The maximum zone-centre phonon frequency without LO shift of AlN (wurtzite) as a function of biaxial strain in the (0001) plane

The aim is to determine at which biaxial strain in the (0001) plane the maximum zone-centre phonon frequency without LO shift of AlN (wurtzite) reaches 719 cm⁻¹, within 1 cm⁻¹. This is addressed with calculations at the PBE level in VASP 6.6.1. Calculations are available only at -1.5, -1, -0.5 and 0 %.

At 0 %, the starting point, the calculation gives 707 cm⁻¹. A value that is too low at the very edge of the range leaves only one direction open. Accordingly, -1 % is tried next, with a result of 716 cm⁻¹. The last two results, joined by a straight line, point to about -1.33 %. The nearest available setting is used, at -1.5 %, and gives 720 cm⁻¹. The result meets the target of 719 cm⁻¹ within the tolerance, so the search stops after three runs.